We seek the thickness of a film with (001) faces at which ZrRuP (Pnma) attains a mean nearest-neighbour distance of 2.4850 Å to within 0.0030 Å, determining it through SevenNet-0 calculations in SevenNet. Because runs can be performed only at 3.6, 7.3, 10.9 and 14.6 Å, the discussion that follows is confined to these settings.

The search begins at 14.6 Å, where the result is 2.4966 Å.

A value that is too high at the very end of the range leaves only the settings on one side to be tried, and the search accordingly moved to 10.9 Å, where the result was 2.4834 Å. This value is within the tolerance of the target, so no further runs were needed, and the search was complete after two runs.